Which share of Co replaced by Ir gives Co2W (cubic Laves) a formation energy of -0.033 eV/atom within 0.007 eV/atom? Calculations with PBEsol in the unnamed plane-wave code answer this. The accessible settings are limited to 0, 25, 50, 75 and 100 %.

We start at 25 % and obtain -0.014 eV/atom.

This is too high, and one run does not show which way to go. A second run at 75 % gives 0.139 eV/atom.

That step moved away from the target. On the other side, 0 % gives -0.032 eV/atom.

The tolerance is met, and the search concludes.